For Al4Sb2AsP (Pmm2), we need the pressure at which its volume per atom comes to 23.9 Å³ within 0.1 Å³. We find it with PET-MAD-S 1.6 runs in UPET. The available settings are 0, 2, 4 and 8 GPa, and runs are limited to these.

A first run at 2 GPa returns 24.6 Å³. So far the result is too high. Given that pressure lowers the volume per atom, 8 GPa is the natural next step, and it gives 22.9 Å³.

A straight line through the last two runs reaches the target at about 4.5 GPa. The nearest available setting is 4 GPa, which gives 24.0 Å³. The target of 23.9 Å³ is thus met within the tolerance after three runs.